Task: among 9 crystals that contain barium, find one with a bulk modulus of 172.82 GPa, within 5.00 GPa. Each candidate is calculated separately with PBEsol in the unnamed code. Earlier calculations give the formation energy of each candidate, listed in the table below.

```
candidate           formation energy (eV/atom)
BaZrS3 (Pnma)                           −1.914
BaNb2PbO6 (P4/mmm)                      −2.507
Ba2Ti2S5O (I4/mmm)                      −1.941
BaAlGa (P-6m2)                          −0.352
BaMgAgGe2 (I-4m2)                       −0.472
BaSrCa2Sb2O (Imm2)                      −1.637
Ba3LaPb2 (Immm)                         −0.454
Ba8As4H2O (I4/mmm)                      −1.202
BaZn2Ni (R3m)                           −0.184
```

The choice is guided by earlier results for crystals that contain barium, where a lower bulk modulus is mostly found together with a higher formation energy. As a first candidate, BaAlGa gives 39.80 GPa. That is too low, so the next candidate should have a lower formation energy: BaNb2PbO6, with −2.507 eV/atom. It gives 190.89 GPa. That is too high, so the next candidate should have a higher formation energy: BaZrS3, with −1.914 eV/atom. It gives 55.30 GPa. With the value below the target, Ba2Ti2S5O is chosen for its lower formation energy of −1.941 eV/atom. It yields 89.48 GPa. Here the search comes to an end without finding a suitable crystal. Based on the results and on the rule used to choose candidates, a formation energy between −2.507 eV/atom and −1.941 eV/atom would be needed, but none of the untried candidates has one. For reference, the closest result was for BaNb2PbO6, at 190.89 GPa.